Target: a density of 9.305 g/cm³ (tolerance 0.300 g/cm³) for Zr2Cu (C2/m), to be reached by adjusting the share of Zr replaced by Hf. Method PBEsol, code unnamed. Calculations are limited to 0, 25, 50, 75 and 100 %.

At 100 %, the result is 12.757 g/cm³. Too high at the extreme setting, so the next run moves inward. At 50 % the result is 9.987 g/cm³. The direction was right, but the step was too short. Continuing to 25 % gives 8.602 g/cm³. No setting meets the tolerance. 25 % and 50 % are neighbours and bracket the target of 9.305 g/cm³, but neither result is close enough. The closest is 50 %, with 9.987 g/cm³. Linear interpolation between the two reaches 9.305 g/cm³ at about 38 %.

The following table gives all runs in the order in which they were carried out.

```
share replaced (%)  density (g/cm³)
100                          12.757
50                            9.987
25                            8.602
```